We search for the biaxial strain in the (0001) plane that brings the in-plane stress of ZnPbI4 (P3m1) to 0.823 GPa ± 0.080 GPa, using CHGNet 0.3.0+D3(BJ) in the chgnet package. The accessible settings are limited to -2.4, -1.2, +1.2 and +2.4 %.

We start at −2.4 % and obtain −0.768 GPa. Because more stretching needs more tensile stress, a value that is too low points to +1.2 % as the next setting. That run gives 0.357 GPa. The last two runs, joined by a straight line, point to about +2.7 %. At +2.4 %, the nearest setting available, the result is 0.776 GPa. That matches the target of 0.823 GPa within the tolerance, and the search stops here.